Finding the biaxial strain in the (100) plane at which Ba3HfTi2O9 (Pmm2) attains a chosen volume per atom

Using PBE in VASP, I searched for the biaxial strain in the (100) plane at which the calculated volume per atom of Ba3HfTi2O9 (Pmm2) equals 13.601 Å³ to within 0.050 Å³. Calculations can be carried out only at the following settings: -2.4, -1.2, 0, +1.2 and +2.4 %.

I began at 0 % and obtained 13.821 Å³. The value obtained so far was too high. Since stretching a crystal usually gives it more volume, I chose −1.2 % as the next setting, which gave 13.591 Å³. With this value inside the tolerance, I stopped the search after two runs in total.